**On the biaxial strain in the (0001) plane at which LaNdO3 (P3m1) attains a prescribed in-plane stress**

We seek the biaxial strain in the (0001) plane at which LaNdO3 (P3m1) attains an in-plane stress of −3.6 GPa, within 0.5 GPa, using LDA calculations in VASP 6.6.1. Calculations are, however, available only at -1.6, -0.8, +0.8 and +1.6 %, so the answer must be drawn from these settings alone.

We begin at +1.6 %, which gives 3.8 GPa. It is known that more stretching needs more tensile stress. As the result obtained so far is too high, the search moves accordingly to +0.8 %, where the value is 2.0 GPa. A linear estimate from the last two points places the target near −1.69 %, so the next run is at −1.6 %, the closest setting available. It gives −4.4 GPa. Since −1.6 % and +0.8 % bracket the target, −0.8 %, lying between them, is tried next and yields −2.1 GPa. No setting meets the requirement. The target of −3.6 GPa lies between the results for −1.6 % and −0.8 %, which are neighbouring settings, but neither result is within the tolerance. The closer of the two is −1.6 %, with −4.4 GPa. Linear interpolation between them reaches the target at about −1.32 %.